## A target formation energy among crystals of space group Cmmm

The workflow calculates the formation energy of 17 crystals of space group Cmmm, one at a time. It stops when a result lies within 0.1000 eV/atom of -2.1025 eV/atom. The calculations use vdW-DF-cx in SIESTA 5.4.2. Each candidate has a mean nearest-neighbour distance from earlier calculations. These values are collected in the following table.

| candidate | mean nearest-neighbour distance (Å) |
|---|---|
| KAl2TlF8 | 1.997 |
| ZrSi | 2.745 |
| RuPbSe4 | 2.548 |
| VAl | 2.643 |
| GaInO2 | 2.021 |
| GaCuO2 | 1.929 |
| TiNbO4 | 1.987 |
| NbW | 2.779 |
| Ta2MoO8 | 1.924 |
| LiLa4CuO8 | 2.133 |
| TaNbAl6 | 2.719 |
| GaAgO2 | 1.988 |
| ZrHfO4 | 2.088 |
| KAl2TlCl8 | 2.516 |
| ZrTiSi2 | 2.644 |
| W2MoO9 | 1.909 |
| YAl3N4 | 2.095 |

In earlier results for crystals of space group Cmmm, the mean nearest-neighbour distance and the formation energy mostly rise together. Candidates with a larger mean nearest-neighbour distance are therefore expected to have a higher formation energy. This guides the choice.

The first calculation is for ZrSi. The formation energy is -0.6458 eV/atom.

The result lies above the target. The search moves to a smaller mean nearest-neighbour distance. The next candidate is RuPbSe4, with 2.548 Å. It yields 0.0962 eV/atom.

RuPbSe4 breaks the expected tendency. Its result is further from the target than before. The mean nearest-neighbour distance is therefore not the only factor. Since the value is too high, the next crystal needs a smaller mean nearest-neighbour distance. GaCuO2 has a mean nearest-neighbour distance of 1.929 Å. Its calculated value is -1.1786 eV/atom.

The value is too high. W2MoO9 is calculated next, because its mean nearest-neighbour distance of 1.909 Å is smaller. The result is -2.1264 eV/atom.

This crystal is the one that was looked for. The search ends here.